Question: which of 13 crystals that contain oxygen has a maximum atomic spin moment of 2.91 μB, within 0.10 μB? The maximum atomic spin moment is calculated for one candidate at a time, with PBEsol+U in VASP 6.6.1. Before these calculations, all structures had been relaxed using PBEsol.

From previous calculations, the density of states near the Fermi level of each candidate is listed below.

| candidate | structure | DOS within 0.2 eV of the Fermi level (states/eV per atom) |
|---|---|---|
| VO2 | rutile | 0.50 |
| NdFeAsO | P4/nmm | 1.31 |
| V2CdSnO6 | R3 | 0.50 |
| VFeO4 | Cmmm | 0.09 |
| Sr2TiVO6 | P4/mmm | 0.20 |
| Sr2VCrO6 | P4/mmm | 0.18 |
| FeHgPb2O4 | P4/mmm | 0.07 |
| La2VCrO6 | R-3 | 0.47 |
| CoPdTeO | R3m | 0.47 |
| Sr2CrO4 | I4/mmm | 0.30 |
| RuBiO3 | cubic perovskite | 0.72 |
| Ba2NbFeO6 | P4/mmm | 0.04 |
| SrCoO3 | cubic perovskite | 0.55 |

Among crystals that contain oxygen, a higher density of states near the Fermi level mostly goes with a smaller maximum atomic spin moment, according to earlier results. The choice follows this.

For Ba2NbFeO6, taken first, the maximum atomic spin moment is 4.37 μB.

Since the value is too high, a crystal with a higher density of states near the Fermi level is chosen next. This is La2VCrO6, with 0.47 states/eV per atom, and it gives 2.88 μB.

This is the crystal that was looked for, so the search stops here.